# Finding the biaxial strain in the (110) plane that gives ZrHfTiSiO8 (I-4m2) the wanted density

This entry searches for the biaxial strain in the (110) plane at which the density of ZrHfTiSiO8 (I-4m2) is 5.46 g/cm³, allowing 0.01 g/cm³. MACE-MPA-0 calculations in MACE supply the values. The calculations can be set up at -1, 0, +1 and +2 %, and at no other settings.

I start at 0 %, which gives 5.50 g/cm³.

So far the result is too high. It is known that stretching a crystal usually lowers its density. That points to +1 % as the next setting, and it gives 5.46 g/cm³.

This lies within the tolerance of the target, so the search ends here.